We want to know at what pressure the minimum direct gap of GaBN2 (P-62m) comes to 1.973 eV, give or take 0.010 eV. To find out, we run LDA in VASP. You can pick from 0, 0.5, 1 and 2 GPa, and no other settings are possible for the runs.

The first run, at 0 GPa, gives 2.199 eV.

The first run, at the outermost setting, gave a value that is too high. With that, the search can only move in one direction. Next comes 1 GPa, with a result of 2.079 eV.

A straight line through the last two runs reaches the target at about 1.88 GPa. The nearest setting available is 2 GPa, which gives 1.977 eV.

That is close enough to 1.973 eV, and the search ends after three runs.